## Shear modulus as a criterion for choosing among crystals of space group Fmmm

Calculations with SevenNet-0 in SevenNet 0.13.0 are made, one candidate after another, to find which of 11 crystals of space group Fmmm reaches a shear modulus of 18 GPa within 2 GPa. Earlier calculations provide the volume per atom for every candidate. These values are given in the following table.

| candidate | volume per atom (Å³) |
|---|---|
| Ti3NbMn4 | 13.65 |
| Cs2NiPd2Se4 | 29.53 |
| TaW6 | 16.50 |
| In2Sn2IBrO6 | 17.18 |
| Rb2Cu3S4 | 24.04 |
| Fe2Ru | 12.04 |
| TiSiO4 | 21.55 |
| W5Mo2 | 16.18 |
| YScAl2N4 | 11.01 |
| W2MoSi6 | 13.68 |
| NbW2Si6 | 14.17 |

The selection is guided by a trend found earlier for crystals of space group Fmmm: those with a larger volume per atom tend to have a lower shear modulus.

In2Sn2IBrO6 is calculated first and gives 37 GPa.

Being too high, this result points to a crystal with a larger volume per atom. The choice falls on TiSiO4 (21.55 Å³), which yields 19 GPa.

Its value lies within the tolerance, and this crystal is accordingly the one that was sought. The search required two runs.